At what strain along [001] under uniaxial stress does the transverse strain of Ba3Sn2 (P4_32_12) come to -0.254 %, within 0.030 %? This is settled by calculations with r2SCAN in VASP. Runs could be performed at -1, -0.5, +0.5 and +1 % and at no other settings.

The initial run at -1 % yields 0.282 %. The value so far is too high. Since a crystal that is stretched in one direction usually shrinks across it, the next setting is -0.5 %, which gives 0.143 %. By a linear estimate from the last two runs, the target lies at about +0.93 %. The nearest setting, +1 %, yields -0.271 %. The search thus ends after three runs, the target of -0.254 % being met within the tolerance.